# Locating a crystal with a specified band gap among crystals that contain indium

To find a crystal among 10 crystals that contain indium with a band gap of 1.22 eV, within 0.05 eV, the candidates were calculated one by one with SCAN, using VASP 6.6.1. Values of the volume per atom for all candidates came from earlier calculations and are shown below.

\begin{tabular}{lrr}
\hline
candidate & structure & volume per atom (Å³) \\
\hline
InAs & wurtzite & 28.252 \\
GaIn3SbAs3 & Pm & 28.338 \\
ScInN2 & P4/mmm & 12.033 \\
Ga2InSbAs2 & P3m1 & 26.563 \\
In4SbP3 & P-43m & 27.633 \\
AlIn2BSb4 & Pmm2 & 28.679 \\
In2PN & P3m1 & 20.232 \\
Al2GaInP4 & Pm & 21.550 \\
Ga3InAs4 & P-4m2 & 24.034 \\
InAlN2 & R3m & 12.867 \\
\hline
\end{tabular}

For crystals that contain indium, a larger volume per atom had mostly coincided with a smaller band gap in earlier results, so candidates were selected with this in mind.

First, GaIn3SbAs3 was calculated, with a result of 0.00 eV. To bring the value up, the search moved to a smaller volume per atom: InAlN2, with 12.867 Å³, gave 1.21 eV. This crystal met the target within the tolerance, which concluded the search after two runs.